# Finding the biaxial strain in the (100) plane that gives Mg2GeSnN4 (Pc) a chosen band gap

Using PBEsol+D3 in SIESTA, we look for the biaxial strain in the (100) plane at which Mg2GeSnN4 (Pc) has a band gap of 1.720 eV, give or take 0.010 eV. The crystal structures were relaxed beforehand with PBE, a different method from the one used for these values. The workflow can run calculations only at -0.75, 0, +0.75 and +1.5 %.

We start at -0.75 % and obtain 1.742 eV.

The first run used the setting at one end of the available range, and its result was too high. That leaves only the settings on one side, so the workflow moves on to +0.75 %, which gives 1.619 eV.

The target is bracketed by the runs at -0.75 % and +0.75 %. A run at 0 %, in between, gives 1.714 eV.

That is close enough to 1.720 eV to fall within the tolerance, and the search stops after three runs.